Calculations with PBE, carried out in VASP, were used to determine the biaxial strain in the (0001) plane at which the mean nearest-neighbour distance of TaVSiC (R3m) equals 2.222 Å within 0.001 Å. Calculations are available only at the following settings: -1.2, 0, +1.2 and +2.4 %.

At 0 %, the initial calculation yields 2.227 Å.
As stretching a crystal usually moves its atoms apart, and the value obtained so far was too high, the search continued with −1.2 %. The result was 2.222 Å.
With this result the target of 2.222 Å is met within the tolerance, and the search ends.